**Finding the strain along [0001] under uniaxial stress that gives Ga5SbAs4 (R3m) a chosen density**

This section searches for the strain along [0001] under uniaxial stress that gives Ga5SbAs4 (R3m) a density of 5.024 g/cm³, within 0.008 g/cm³, using PET-OMat-S in UPET. Only the settings -2.4, -1.2, 0, +1.2 and +2.4 % can be used for runs.

A first run at 0 % yields 5.106 g/cm³. The current value is too high. Since stretching a crystal usually lowers its density, the next setting has to lie on the side that corrects this, which is +2.4 %. It gives 5.029 g/cm³. The result is within the tolerance, which ends the search.